Search among 14 crystals of space group P2/m for a formation energy of 0.29 eV/atom, tolerance 0.07 eV/atom. Each candidate run separately with PBEsol in Quantum ESPRESSO 7.5.

Known from earlier runs: the mean nearest-neighbour distance of each candidate. See the table.

| candidate | mean nearest-neighbour distance (Å) |
|---|---|
| SiGe3O8 | 1.84 |
| K12TeSeC2 | 3.03 |
| NiPdTe2Se2 | 2.47 |
| Ti3Al2Cu | 2.71 |
| VCuBr2F | 2.29 |
| NaZnO4 | 1.67 |
| Hf5TaN6 | 2.23 |
| ZrTi2NbGe4 | 2.64 |
| Al5Ni2CuRu2 | 2.51 |
| YIn5N6 | 2.31 |
| ZrHf2WN4 | 2.22 |
| YAl5N6 | 2.04 |
| Hf3SiO8 | 1.95 |
| Ti6CN5 | 2.10 |

For crystals of space group P2/m, a larger mean nearest-neighbour distance mostly goes with a higher formation energy. That is from earlier results. We use it to pick the next candidate.

1. First candidate: Ti6CN5. Formation energy: −1.82 eV/atom.
2. Under target, so larger mean nearest-neighbour distance next. Candidate K12TeSeC2, mean nearest-neighbour distance 3.03 Å. Result: 0.26 eV/atom.

This crystal is the one we wanted. Search done after two runs.